The biaxial strain in the (001) plane is varied until the strain normal to the plane of CoNi2Pt3 (C2/m) lies within 0.2 % of 1.9 %. The strain normal to the plane is obtained with SevenNet-l3i5 in SevenNet. Only the settings -1.5, -0.75, +0.75 and +1.5 % are available for calculation.

Starting at +1.5 %, the result is -1.9 %.

The search has so far given a value that is too low. We used the fact that a crystal that is stretched in a plane usually gets thinner across it to choose the next setting. That setting is +0.75 %. The result is -0.9 %.

A linear estimate gives about -1.35 %. The nearest setting that can be used is -1.5 %. It gives 1.9 %.

The target is met at -1.5 %, with 1.9 %. In total, three runs were made.